Which of 14 crystals that contain indium has a maximum zone-centre phonon frequency without LO shift of 266 cm⁻¹, within 20 cm⁻¹? The maximum zone-centre phonon frequency without LO shift is calculated for one candidate at a time, with PBE in VASP. The volume per atom of each candidate, known from earlier calculations, is listed in the following table.

| candidate | volume per atom (Å³) |
|---|---|
| LaIn2N3 (P-3m1) | 14.8 |
| In3Cu (P4/mmm) | 22.5 |
| In2O3 (Pbcn) | 12.9 |
| LuScIn2N4 (Cm) | 12.9 |
| In4Se3S3 (R32) | 24.8 |
| LiInTe2 (I-42d) | 34.1 |
| In2SeS2 (C2) | 24.2 |
| Y2ScInN4 (Pmmm) | 13.6 |
| Sc2GaInS6 (P-3m1) | 22.9 |
| Al2Ga2InSb5 (R3m) | 31.4 |
| AlGaIn2N4 (Cm) | 13.5 |
| Sc2AlInN4 (Cm) | 11.2 |
| In5Sb4As (I-4m2) | 35.1 |
| Cs2RbInF6 (Fm-3m) | 22.4 |

Among crystals that contain indium, a larger volume per atom has mostly been found together with a lower maximum zone-centre phonon frequency without LO shift in earlier results, and the selection was guided accordingly.

In2SeS2 is calculated first. A maximum zone-centre phonon frequency without LO shift of 304 cm⁻¹ is obtained. The last value lies above the target. Moving to a larger volume per atom, In4Se3S3 (24.8 Å³) is calculated, and 268 cm⁻¹ is obtained. The target of 266 cm⁻¹ is matched within the tolerance by this crystal, and the search was closed after two runs.